This search aimed to find the strain along [0001] under uniaxial stress that brings the minimum direct gap of GaInCu2O4 (P-3m1) to 0.94 eV, within 0.01 eV. All runs used WC in ABINIT. All calculations started from structures that had been relaxed with PBEsol. Runs were only possible at 0, +0.5, +1 and +1.5 %.

A first run was made at +0.5 % and gave 0.91 eV.

Too low. With only one point the direction was unclear, so we ran a second calculation at +1 %, which gave 0.88 eV.

A straight line through the last two runs reached the target at about 0.00 %. The nearest available setting was 0 %, which gave 0.94 eV.

That result met the target of 0.94 eV, and no further runs were made.